### Screening crystals that contain tin by maximum zone-centre phonon frequency without LO shift

Which of 13 crystals that contain tin has a maximum zone-centre phonon frequency without LO shift of 542.30 cm⁻¹, within 40.00 cm⁻¹? We calculate the maximum zone-centre phonon frequency without LO shift with MACE-MPA-0 in MACE 0.3.16, one candidate at a time. Earlier calculations give the volume per atom for every candidate, as shown in the following table.

```
candidate	structure	volume per atom (Å³)
Ge5Sn7	P3m1	30.173
ScInSiSnO7	P1	13.478
SnPb3S4	Pm-3m	26.708
Mg2CdSnSe4	P4/mmm	23.547
ZrHfSnPb3O9	P3m1	14.767
CdSnTe2	R-3m	30.721
Ba2Sn2Te3Se3	P-6m2	33.454
Si3SnO8	Fmm2	20.214
Ge3SnTeSe3	P4/mmm	25.089
Au2PdSn2Sb	P-4m2	23.809
Sn3CO8	C2	12.912
MoSnBr2N2	P-6m2	22.441
BaHf2SnO6	Pmm2	14.840
```

Among crystals that contain tin, earlier results suggest that the maximum zone-centre phonon frequency without LO shift is mostly lower when the volume per atom is larger. The search makes use of this trend.

The first candidate is Si3SnO8, with a maximum zone-centre phonon frequency without LO shift of 1153.79 cm⁻¹. That is too high. Moving to a larger volume per atom, we take CdSnTe2, whose volume per atom is 30.721 Å³. Its result is 116.26 cm⁻¹. The linear estimate from the last two results is a volume per atom of about 26.407 Å³. The closest remaining candidate is SnPb3S4, with 26.708 Å³, and it yields 116.72 cm⁻¹. That is too low. Moving to a smaller volume per atom, we take MoSnBr2N2, whose volume per atom is 22.441 Å³. Its result is 569.77 cm⁻¹. That is close enough to 542.30 cm⁻¹, and the search among the crystals is complete.